### Search among crystals that contain ruthenium for a given mean nearest-neighbour distance

The aim is to find which of 8 crystals that contain ruthenium has a mean nearest-neighbour distance of 2.5287 Å, within 0.0070 Å. The mean nearest-neighbour distance is calculated for one candidate at a time with PET-OMat-S in UPET 0.3.1. For each candidate, the mean atomic mass is available in advance:

<table>
<tr><th>candidate</th><th>structure</th><th>mean atomic mass (u)</th></tr>
<tr><td>MnCo2Ni4Ru</td><td>Pmm2</td><td>63.6</td></tr>
<tr><td>Co3Cu5Ru2</td><td>P-6m2</td><td>69.7</td></tr>
<tr><td>TaCoRuMo</td><td>Pmmm</td><td>109.2</td></tr>
<tr><td>Ni9PtRu2</td><td>P4/mmm</td><td>77.1</td></tr>
<tr><td>Al3RuW</td><td>I4mm</td><td>73.2</td></tr>
<tr><td>Al5Ni2Ru3</td><td>P2/m</td><td>55.6</td></tr>
<tr><td>Ti2RuMo</td><td>Heusler</td><td>73.2</td></tr>
<tr><td>Ir3RuO8</td><td>Cmmm</td><td>67.1</td></tr>
</table>

The choice is guided by earlier results for crystals that contain ruthenium: a larger mean nearest-neighbour distance is mostly found where the mean atomic mass is higher. The search starts with TaCoRuMo, which gives 2.6990 Å. To bring the value down, Ni9PtRu2 is calculated next, with a lower mean atomic mass of 77.1 u. It yields 2.5269 Å. The value falls inside the tolerance. This is the crystal the search was for.